Matching a target Young's modulus within a set of crystals that contain calcium

This section searches 11 crystals that contain calcium for a Young's modulus of 255.1 GPa within 5.0 GPa. Each candidate is calculated in turn with SevenNet-0 in SevenNet 0.13.0. Earlier calculations give the formation energy of each candidate, as the following table lists.

```
candidate,formation energy (eV/atom)
CaLi5 (P6/mmm),0.02
Ca6GeSnO2 (Fm-3m),-1.63
CaCdH2Cl2O2 (P3m1),-1.68
CaLaTiAlO6 (F-43m),-3.23
Ca3GeP (Pm-3m),-0.67
Ca3In2P4 (Pnnm),-0.83
SrCaNF (R3m),-1.96
CaCdSn2O6 (R3),-1.90
Ca2NbSnO6 (P4/mmm),-2.39
CaSnO3 (R-3),-2.31
Ca4HfO6 (R-3c),-3.08
```

For crystals that contain calcium, earlier results link a higher formation energy to a mostly lower Young's modulus, and the search relies on this link. We begin with Ca4HfO6, which gives 98.1 GPa. The result is too low. A lower formation energy points to CaLaTiAlO6, with −3.23 eV/atom, and the calculation gives 253.6 GPa. The result matches the target within the tolerance, which identifies this crystal as the one sought.